## Screening crystals that contain potassium for a target formation energy

PBE calculations in Quantum ESPRESSO 7.5, one candidate at a time, are used to find which of 15 crystals that contain potassium reaches a formation energy of -1.8642 eV/atom within 0.0900 eV/atom. Previously calculated volumes per atom of the candidates are given below.

| candidate | structure | volume per atom (Å³) |
|---|---|---|
| KLiTaNbO6 | C2 | 14.25 |
| KNbSe3 | R3m | 28.00 |
| KBr | rock salt | 37.29 |
| K2Zn3P2Cl2 | Ima2 | 28.05 |
| K2MgZnF6 | Fm-3m | 13.63 |
| KYF4 | R-3m | 16.47 |
| KCl | rock salt | 32.14 |
| KLaBrCl3 | R3m | 32.44 |
| KCuF2 | P4/mmm | 15.75 |
| K2WO4 | spinel | 18.29 |
| K4Br3Cl | Pm-3m | 36.43 |
| CsKTeCl6 | F-43m | 33.28 |
| KLaTi2O6 | Amm2 | 12.26 |
| KGaF4 | I-4m2 | 17.25 |
| K2NaNb3Se9 | P3m1 | 27.76 |

Guided by earlier results, in which crystals that contain potassium with a larger volume per atom mostly show a higher formation energy, the search proceeds accordingly.

1. For KYF4, the first candidate, the formation energy is -3.7087 eV/atom.
2. To raise the result, the next candidate has a larger volume per atom: K4Br3Cl at 36.43 Å³, yielding -1.8754 eV/atom.

This is the crystal sought, found after two runs.